There are 8 crystals that contain chlorine to choose from. The aim is a density of 2.85 g/cm³, within 0.08 g/cm³. Candidates are calculated one after the other with LAK in VASP.

The table below lists the mean atomic mass of each candidate. These values are already known.

| candidate | structure | mean atomic mass (u) |
|---|---|---|
| Ba2NCl | R-3m | 81.03 |
| LaClO | P4/nmm | 63.45 |
| Cs2PtCl6 | Fm-3m | 74.84 |
| Cs2AgBiCl6 | Fm-3m | 79.54 |
| K2PdCl4 | P4/mmm | 46.63 |
| CaCl2 | Pnnm | 36.99 |
| Sr2NCl | R-3m | 56.17 |
| KPbCl3 | cubic perovskite | 70.53 |

For crystals that contain chlorine, earlier results link mean atomic mass and density. When the mean atomic mass is higher, the density is mostly higher as well. This guides the search.

We start with Cs2AgBiCl6. The calculation gives 4.09 g/cm³. This is above the target. A lower mean atomic mass should help. Sr2NCl has a mean atomic mass of 56.17 u, and its result is 3.98 g/cm³. This result is too high. A crystal with a lower mean atomic mass is tried next. That is CaCl2, with a mean atomic mass of 36.99 u. It gives 2.23 g/cm³. Drawing a straight line through the two latest results gives a mean atomic mass of about 43.79 u. The nearest candidate left is K2PdCl4, with a mean atomic mass of 46.63 u. Its result is 2.70 g/cm³. The search ends here without a match. The results so far, together with the rule that guided the search, place the wanted mean atomic mass between 46.63 u and 56.17 u. None of the untried candidates has a mean atomic mass in that range. The closest result was that of K2PdCl4, at 2.70 g/cm³.